Our target is a strain normal to the plane of 1.02 % for NbWTeSe3 (P3m1), with a tolerance of 0.09 %. The setting we vary is the biaxial strain in the (0001) plane, and each run uses rev-vdW-DF2 in VASP 6.6.1. The available settings are -2, -1, +1 and +2 %. Calculations at any other setting cannot be requested.

A first run at +2 % yields -0.91 %. So far the result is too low, and a crystal that is stretched in a plane usually gets thinner across it. The search therefore moves to -1 %, on the side that corrects this, and obtains 0.42 %. From a straight line through the last two points, the target should lie near -2.4 %. The nearest setting we can use is -2 %, and it gives 0.96 %. The value of 0.96 % at -2 % lies within the tolerance, so we stop here. It took three runs to reach 1.02 %.